**Screening crystals of three elements for a target band gap**

The search covers 13 crystals of three elements for a band gap of 1.14 eV ± 0.20 eV. Each candidate is calculated separately with PBEsol in GPAW. Geometries come from an earlier relaxation with PBE.

Known mean atomic mass for all candidates is listed below.

| candidate | mean atomic mass (u) |
|---|---|
| ZnIn3Pt2 (R3m) | 133.33 |
| LuNbO4 (P-4m2) | 55.31 |
| Al5GaAs6 (P31m) | 54.51 |
| Li4InGe (P-6m2) | 35.87 |
| CaAlF5 (C2/c) | 23.15 |
| Ta2Nb3N5 (P-6m2) | 71.07 |
| GeSn2Pb (P3m1) | 129.31 |
| ZrSiO4 (I4_1/a) | 30.55 |
| GaInAs2 (P3m1) | 83.60 |
| ZrSiO4 (P6_3mc) | 30.55 |
| Mn2SO (R-3m) | 39.48 |
| ZrHf3O8 (I-42m) | 62.89 |
| TaAlB4 (Pmmm) | 41.86 |

The choice is guided by earlier results for crystals of three elements: where the mean atomic mass is higher, the band gap is mostly smaller.

Starting with Ta2Nb3N5, the calculated band gap is 0.00 eV.

Al5GaAs6 follows, chosen for its lower mean atomic mass of 54.51 u. Result: 1.27 eV.

With this result inside the tolerance, this crystal is the answer. The search ends.